### Finding the biaxial strain in the (111) plane that gives Na3SbO4 (P-43n) a chosen volume per atom

This search uses r2SCAN in VASP 6.6.1 to find the biaxial strain in the (111) plane at which Na3SbO4 (P-43n) reaches a volume per atom of 14.85 Å³ within 0.02 Å³. Keep in mind that the search is limited to the settings -2, -1, 0, +1 and +2 %, because runs can only be carried out at these.

To start, we try +1 %, which gives 14.92 Å³.

The result so far is too high. Since stretching a crystal usually gives it more volume, the next setting should lie on the side that corrects this, so we ran 0 %, which gave 14.85 Å³.

That is close enough to the target of 14.85 Å³, and no further runs were needed. In total the search took two runs.